This workflow searches for the biaxial strain in the (001) plane that brings the in-plane stress of WMo (Cmmm) to -5.537 GPa (tolerance 1.000 GPa). Each run is an LDA calculation in SIESTA 5.4.2. Calculations can be carried out only at -2, -1, +1 and +2 %, so any answer is restricted to these settings.

We start at +2 %, which gives 9.282 GPa. Because more stretching needs more tensile stress and the current value is too high, the workflow selects +1 % as the next setting. It returns 4.700 GPa. A straight line through the last two runs reaches the target at about -1.2 %. The nearest available setting is -1 %, which gives -5.161 GPa. As this falls within the tolerance, the search is complete after three runs.

The table below lists every run described above, in the order in which it was carried out.

| strain (%) | in-plane stress (GPa) |
|---|---|
| 2 | 9.282 |
| 1 | 4.700 |
| -1 | -5.161 |